## Selecting a crystal by band gap from crystals of four elements

We search 9 crystals of four elements for a band gap of 1.70 eV, within 0.06 eV, running BEEF-vdW in VASP on a single candidate at each step. A relaxation with HSE06 precedes these calculations and supplies the crystal structures. The table below lists the known mean atomic mass for every candidate.

| candidate | structure | mean atomic mass (u) |
|---|---|---|
| KNaNb2O6 | Pmma | 34.4 |
| SrAlGaSe4 | P4/nbm | 71.5 |
| LaBiTeO2 | I4mm | 101.5 |
| KNaNb2O6 | P4/mmm | 34.4 |
| Ca2Ti2SO5 | Fmm2 | 28.8 |
| LaZnPO | P4/nmm | 62.8 |
| Ba2ZnAsN | P2_1/m | 85.8 |
| La2MgHfO6 | R-3 | 57.7 |
| InHgPSe | R3m | 106.3 |

Earlier results for crystals of four elements show that those with a higher mean atomic mass mostly have a smaller band gap. This guides the choice of the next candidate.

1. We start with Ca2Ti2SO5, which gives 2.32 eV.
2. The result lies above the target. We move to a higher mean atomic mass and take KNaNb2O6 (Pmma) (34.4 u), which yields 1.70 eV.

That identifies the crystal in question, which ends the search after two runs.